For BaCl2 (fluorite), I look for the thickness of a film with (111) faces that brings the ionisation energy to 7.028 eV, with a tolerance of 0.005 eV. Each run is a PBEsol calculation in Quantum ESPRESSO 7.5. The settings at which I am able to carry out runs are 4.2, 8.4, 12.5 and 16.7 Å.

I begin at 8.4 Å, which gives 7.093 eV.

That is too high, and a single run does not tell me which way to go, so I make a second run at 16.7 Å. It gives 7.127 eV.

That moved the value away from the target, so I turn around and go to 4.2 Å, which gives 7.030 eV.

This result lies within the tolerance of the target value, so no further run is needed.

To close, I list the runs described above in the table below, kept in the order in which I ran them.

| thickness (Å) | ionisation energy (eV) |
|---|---|
| 8.4 | 7.093 |
| 16.7 | 7.127 |
| 4.2 | 7.030 |